## Choosing among point defects in crystals that contain rhodium by defect formation energy

We search 10 point defects in crystals that contain rhodium for a defect formation energy of 7.391 eV, with a tolerance of 0.200 eV, calculating one candidate at a time with PET-MAD-S 1.6 in UPET. From previous calculations we already know the maximum shift of a host atom of each candidate. These values are collected in the following table.

| candidate | crystal structure | defect | max. shift of a host atom (Å) |
|---|---|---|---|
| ThAlRh | P-62m | Th vacancy, cell of 26 atoms | 0.228 |
| Rh | fcc | Rh interstitial, cell of 28 atoms | 0.366 |
| Rh2P | antifluorite | Rh vacancy, cell of 23 atoms | 0.059 |
| Al2RhRu | P4/mmm | Ru vacancy, cell of 31 atoms | 0.026 |
| LiRh | WC type | Li vacancy, cell of 35 atoms | 0.095 |
| RhTe2 | Pa-3 | Rh vacancy, cell of 23 atoms | 0.078 |
| AlRhRu | I4mm | Rh vacancy, cell of 26 atoms | 0.121 |
| RhMo | R-3m | Rh-on-Mo antisite, −1% biaxial strain in the (0001) plane, cell of 32 atoms | 0.015 |
| Al2CuRh | P4/mmm | Al vacancy, cell of 31 atoms | 0.106 |
| MgRh | CsCl type | Mg vacancy, cell of 31 atoms | 0.084 |

Previous work on point defects in crystals that contain rhodium shows that a larger maximum shift of a host atom mostly comes with a higher defect formation energy, which gives us a sensible order in which to try the candidates. The first candidate is the Li vacancy in LiRh, whose defect formation energy comes out at 1.533 eV. The value lies below the target, and the next choice is therefore the Rh interstitial in Rh, with a larger maximum shift of a host atom of 0.366 Å. Its result is 7.412 eV. The target of 7.391 eV is met within the tolerance, so this is the crystal we wanted.